Maximum zone-centre phonon frequency without LO shift of Sb4Te2SeS3 (single layer) as a function of strain along a shortest lattice vector under uniaxial stress

Which strain along a shortest lattice vector under uniaxial stress gives Sb4Te2SeS3 (single layer) a maximum zone-centre phonon frequency without LO shift of 251.20 cm⁻¹, within 0.40 cm⁻¹? Runs with PBEsol in the unnamed code settle it. Runs are possible only at the following settings: 0, +1, +2 and +4 %.

Starting at 0 % gives 253.75 cm⁻¹. Starting at the extreme setting left a value that is too high. Every remaining setting lies on one side. The next run uses +2 % and gives 249.16 cm⁻¹. The last two results, joined by a straight line, hit the target at about +1.1 %. A run at +1 %, the nearest setting, gives 251.34 cm⁻¹. Close enough to the target. Search finished after three runs.